We want to know at which biaxial strain in the (100) plane the density of CaCuO2 (P4/mmm) reaches 4.984 g/cm³, within 0.010 g/cm³. We answer this with PBEsol calculations in the unnamed plane-wave code. Runs are available at -1, 0, +1 and +2 % and at no other settings.

Starting at 0 %, we get a result of 4.909 g/cm³. The value obtained so far is too low. Since stretching a crystal usually lowers its density, the next run uses −1 %, which gives 4.978 g/cm³. The run at −1 % gives 4.978 g/cm³, which meets the target of 4.984 g/cm³. The search took two runs.